### Matching a wanted mean nearest-neighbour distance for Li2Se (antifluorite) by adjusting the strain along [001] under uniaxial stress

For Li2Se (antifluorite), which strain along [001] under uniaxial stress brings the mean nearest-neighbour distance to 2.6005 Å, within 0.0008 Å? Each trial is a PBE calculation in VASP 6.6.1. The available settings are -1.6, -0.8, 0, +0.8 and +1.6 %. There are no runs at any other setting.

At 0 %, the result is 2.6041 Å. We know that stretching a crystal usually moves its atoms apart. With the current value too high, that points to -0.8 %, and the run there gives 2.6002 Å. That meets the target of 2.6005 Å within the tolerance, which ends the search. Between the runs, interpolation puts exactly 2.6005 Å at roughly -0.738 %.